The aim was to find the pressure at which the lattice parameter c of La2HfMnO6 (P4/mmm) reached 7.87 Å, within 0.01 Å. Calculations with PBEsol in Quantum ESPRESSO 7.5 were used to answer this. Calculations could be carried out only at 0, 1.5, 3 and 6 GPa.

Starting at 0 GPa, the calculated value was 7.90 Å.

Because pressure usually shortens the lattice parameters, a result that was too high indicated which side to search next. The workflow ran 1.5 GPa and obtained 7.87 Å.

This value was accepted as within the tolerance, which ended the search.